**Finding the biaxial strain in the (111) plane at which MgO (rock salt) reached the volume per atom we wanted**

What we set out to find was the biaxial strain in the (111) plane that brought the volume per atom of MgO (rock salt) to 10.31 Å³ within 0.04 Å³, using RPBE calculations in SIESTA 5.4.2. Only the settings -2.4, -1.2, 0, +1.2 and +2.4 % are admissible for the calculations.

We opened with a run at 0 %. It returned 10.09 Å³. Since stretching a crystal usually gives it more volume, and our value was too low, we went to +1.2 % next. It came out at 10.29 Å³. So we had hit the target within the tolerance and stopped.